Which of these 12 crystals of space group I-42m that contain sulfur has a longitudinal speed of sound of 4.693 km/s, within 0.050 km/s? We calculate the longitudinal speed of sound one candidate at a time with PBEsol in VASP 6.6.1. Earlier calculations give the mean nearest-neighbour distance of each candidate. The table below lists them.

| candidate | mean nearest-neighbour distance (Å) |
|---|---|
| Mg2ZnHgS4 | 2.3831 |
| ScGaAg2S4 | 2.3583 |
| GaCd2AgS4 | 2.3738 |
| RbAg2PS4 | 2.3247 |
| GaInAg2S4 | 2.3698 |
| Cu2HgSiS4 | 2.2341 |
| AlGaAg2S4 | 2.3342 |
| Zn2AlCuS4 | 2.2823 |
| Zn2InCuS4 | 2.3147 |
| Li2CdSiS4 | 2.2507 |
| Al2CuAgS4 | 2.3016 |
| ZnAg2SnS4 | 2.3915 |

Earlier results for crystals of space group I-42m that contain sulfur show that those with a larger mean nearest-neighbour distance mostly have a lower longitudinal speed of sound. We use this to choose the next candidate. First up is Al2CuAgS4, which gives 5.603 km/s. That is too high, so the next pick has a larger mean nearest-neighbour distance: Mg2ZnHgS4, at 2.3831 Å. It gives 4.686 km/s. The search stops with this crystal, since it is the one we were looking for.